Which of 9 sheets that contain chlorine has an electron affinity of 5.1 eV, within 0.1 eV? Candidates are calculated one after another with LDA in GPAW. All structures had been relaxed with rev-vdW-DF2 before the values were calculated. Earlier calculations give the following values of band gap for the candidates.

| candidate | form | band gap (eV) |
|---|---|---|
| CoIrCl6 | single layer | 0.968 |
| PbCl2 | parallel, Cl over Pb | 2.819 |
| NiCl2 | 2 layers | 0.654 |
| MgCl2 | single layer | 5.809 |
| MnCl2 | 2 layers | 1.210 |
| CrCl3 | single layer | 1.551 |
| MnGeCl6 | single layer | 0.573 |
| PbHClO | 2 layers | 2.717 |
| Ag2ReCl6 | 2 layers | 0.393 |

Among sheets that contain chlorine, a larger band gap has mostly been found together with a smaller electron affinity in earlier calculations, and the search is guided accordingly.

For CoIrCl6, the first candidate, the electron affinity comes out as 5.5 eV. This is too high, so a crystal with a larger band gap is taken next: MnCl2, with 1.210 eV. It gives 5.1 eV. The crystal sought is thus identified after two runs.